The question for this part of the work was at what biaxial strain in the (0001) plane the mean nearest-neighbour distance of Ti3Co3Si2Ge (P-6) comes to 2.4345 Å, within 0.0010 Å. We answered it with PBE calculations in Quantum ESPRESSO. Only the settings -2, -1, 0, +1 and +2 % were available for runs, and no values between them have been computed.

We began at 0 % and obtained 2.4203 Å. The value obtained so far was too low, and since stretching a crystal usually moves its atoms apart, the search moved to +2 %, which gave 2.4348 Å. The result matches the target of 2.4345 Å within the tolerance, and with two runs made the search was finished.